Target: a density of 8.392 g/cm³ for Pd2TeSe (P-6m2), to within 0.020 g/cm³, by varying the biaxial strain in the (0001) plane. Calculations were done with PBE in VASP 6.6.1. We can carry out calculations at -2, -1, 0, +1 and +2 %, and at no other settings.

A first calculation at 0 % yields 8.519 g/cm³. The current value is too high. As stretching a crystal usually lowers its density, +2 % is the sensible next step, and it gives 8.347 g/cm³. Since 0 % and +2 % bracket the target, the next run is at +1 %, which gives 8.434 g/cm³. 8.392 g/cm³ falls between the results for +1 % and +2 %, two adjacent settings, but neither result is within the tolerance, so no setting qualifies. The best is +1 %, with 8.434 g/cm³. A straight line between them meets the target at roughly +1.5 %.